**Search over biaxial strain in the (0001) plane for a target strain normal to the plane of ZrHfNbS6 (P3m1)**

This section determines the biaxial strain in the (0001) plane for which ZrHfNbS6 (P3m1) has a strain normal to the plane of 0.43 %, with a tolerance of 0.08 %. The calculations were done with VASP 6.6.1 at the PBE+D3(BJ) level. Settings other than -2.4, -1.2, +1.2 and +2.4 % cannot be run.

A first calculation at +1.2 % yields -0.43 %.

A crystal that is stretched in a plane usually gets thinner across it, and the value so far is too low. The next run accordingly uses -2.4 % and yields 0.72 %.

A straight line through the last two points meets the target at about -1.5 %, so the next run is at -1.2 %, the nearest available setting. It gives 0.38 %.

The result is within the tolerance, so no further runs are needed. Total: three runs.

All runs are summarised below in the order of execution.

| strain (%) | normal strain (%) |
|---|---|
| 1.2 | -0.43 |
| -2.4 | 0.72 |
| -1.2 | 0.38 |